Finding a crystal with a set formation energy among crystals that contain titanium

We are looking among 10 crystals that contain titanium for one with a formation energy of -0.552 eV/atom, to within 0.100 eV/atom. Each candidate is calculated separately with MACE-MPA-0 in MACE.

The table below lists the mean nearest-neighbour distance of each candidate, taken from earlier calculations.

```
candidate	mean nearest-neighbour distance (Å)
Ti2Cu (I4/mmm)	2.7018
TiNbSe4 (Cmmm)	2.5290
YTiFe2Co2 (Imm2)	2.5619
TiGe2SnO6 (Fm-3m)	2.1223
Ti2ZnAg (P4/mmm)	2.7989
Zr3TiN4 (R-3m)	2.2491
HfTiO4 (P2_12_12)	1.9636
TiTaMo2 (C2/m)	2.7136
Hf3TiB4 (Cmmm)	2.3624
HfTiTaO6 (Imm2)	2.1288
```

Among crystals that contain titanium, a larger mean nearest-neighbour distance mostly goes with a higher formation energy, according to earlier results. This tells us where to look first. Our first calculation is for Zr3TiN4: -1.717 eV/atom. Since we fell short, we look for a larger mean nearest-neighbour distance. YTiFe2Co2, at 2.5619 Å, gives -0.178 eV/atom. The linear estimate says a mean nearest-neighbour distance of about 2.4859 Å. We pick TiNbSe4, whose mean nearest-neighbour distance of 2.5290 Å is the closest available, and obtain -0.814 eV/atom. End of search, three runs in total. To reach -0.552 eV/atom, the crystal would need a mean nearest-neighbour distance between 2.5290 Å and 2.5619 Å, as both the results and the search rule indicate. None of the remaining untried candidates lies there. The closest value we obtained was -0.814 eV/atom, for TiNbSe4.